This search goes through 10 crystals with the cubic perovskite structure to find a minimum direct gap of 4.85 eV within 0.20 eV. The calculations use AM05 in Quantum ESPRESSO, one candidate at a time. The candidates and their known mean atomic masses are listed below.

```
candidate  mean atomic mass (u)
CaSnO3                    41.36
CaSiO3                    23.23
CsCaBr3                   82.54
KZnF3                     32.29
CsGeI3                   117.25
CaTiO3                    27.19
BaZrO3                    55.31
CsGeCl3                   62.38
SrTiO3                    36.70
PbTiO3                    60.61
```

The choice of candidates is guided by earlier results for crystals with the cubic perovskite structure. In these, the minimum direct gap is mostly smaller when the mean atomic mass is higher. The first calculation, for CsGeCl3, gives 0.77 eV. The value lies below the target. The next choice is CaSiO3, with a lower mean atomic mass of 23.23 u. It gives 4.87 eV. At 4.87 eV, CaSiO3 meets the target of 4.85 eV, after two runs.